PBE calculations in VASP locate the strain along [100] under uniaxial stress that gives Al2GaPN2 (P2_1) a mean nearest-neighbour distance of 2.013 Å, within 0.001 Å. We can run calculations only at 0, +1, +2 and +3 %.

At 0 %, the first run yields 2.003 Å.

The current result is too low, and stretching a crystal usually moves its atoms apart. The search therefore tries +2 % next and obtains 2.013 Å.

That result meets the tolerance, and the search ends after two runs.